The question was which of 16 crystals that contain gallium has a density of 5.592 g/cm³, within 0.200 g/cm³. The density had to be calculated with r2SCAN in GPAW 26.7.0 for one candidate at a time.

For all candidates the mean atomic mass was already available, as follows:

```
candidate           mean atomic mass (u)
AgGaS2 (Pmn2_1)                       60
Al3GaOs2 (C2)                         89
ScGaAu (P6_3mc)                      104
AlGaIn8As10 (Cm)                      88
NaGaTeSe (P4mm)                       75
LiGa2Rh (Heusler)                     62
GaAlSb2 (P3m1)                        85
Al2Ga3InAs6 (P3m1)                    69
Ca3Ga (Fm-3m)                         47
AlGaSbAs (Pmm2)                       73
GaMo (P2_13)                          83
AlGa3 (Cu3Au type)                    59
GaSnTe2 (P4/mmm)                     111
Al3GaSbAs3 (Pm)                       62
Ga2SbP (P-4m2)                        73
AlGaInP3 (Cm)                         51
```

In earlier results for crystals that contain gallium, the mean atomic masses and densities mostly rise together, a higher mean atomic mass going with a higher density. I used this when choosing among the candidates. For GaAlSb2, the first candidate, the result was 4.855 g/cm³. This value is too low. A higher mean atomic mass was called for, so I chose Al3GaOs2, at 89 u, which gave 10.555 g/cm³. A linear estimate from the last two results gives a mean atomic mass of about 86 u. The closest remaining candidate is AlGaIn8As10, with 88 u, which gave 5.395 g/cm³. This is the crystal sought. The search took three runs in total.